## Tuning the uniaxial stress of MgSiN2 (I-42d) by strain along [001] under uniaxial stress

Aim: the strain along [001] under uniaxial stress that brings the uniaxial stress of MgSiN2 (I-42d) to -0.601 GPa, within 0.060 GPa. Method: MACE-MPA-0+D3(BJ) in MACE 0.3.16. The protocol allows runs at -1, -0.5, +0.5 and +1 % and at no other settings.

I begin with a run at +1 % and obtain 0.592 GPa. The last run left the value too high. Given that more stretching needs more tensile stress, the next setting should be +0.5 %. With it I get 0.286 GPa. I estimate the target at about -0.95 % with a straight line through the previous two runs. Running at -1 %, the nearest setting, I obtain -0.594 GPa. With this the target is met, and I close the search after three runs.